Among 14 crystals that contain tin, one with a shear modulus of 7.37 GPa, within 1.00 GPa, is sought. Calculations with PET-MAD-S 1.6 in UPET 0.3.1 are run one candidate at a time.

For each candidate, earlier calculations provide the volume per atom. These values are given in the table.

| candidate | volume per atom (Å³) |
|---|---|
| InCuAg5Sn (Pmm2) | 17.8 |
| ZnPtSn2 (P-3m1) | 21.2 |
| Ni3Sn2P2 (R-3m) | 15.6 |
| CdSn2PbS4 (P4/mmm) | 24.2 |
| Zn2GeSnN4 (Pc) | 12.4 |
| Rb2SnPbI6 (P4/mmm) | 49.2 |
| LaIn2Sn (P4/mmm) | 26.7 |
| MgSnCS (R3m) | 20.5 |
| SiGe3Sn2 (P3m1) | 26.4 |
| Si9Sn (I-4m2) | 21.4 |
| Si2Ge3Sn (P3m1) | 23.7 |
| Sn6Te3Se2S (C2/m) | 29.4 |
| Ba4AlSn3 (Pmm2) | 39.2 |
| Cd2Sn2Te3Se (C2/m) | 29.0 |

For crystals that contain tin, earlier results link the volume per atom and the shear modulus. A larger volume per atom mostly means a lower shear modulus. The choice of candidates follows this rule.

The first candidate is Ni3Sn2P2. Its shear modulus comes out at 35.53 GPa.

Too high. A crystal with a larger volume per atom is next. Sn6Te3Se2S has 29.4 Å³ and gives 22.86 GPa.

A straight line through the last two results puts the target at a volume per atom of about 46.3 Å³. Of the candidates left, Rb2SnPbI6 comes nearest, with 49.2 Å³. It gives 6.96 GPa.

This crystal meets the target. The search took three runs.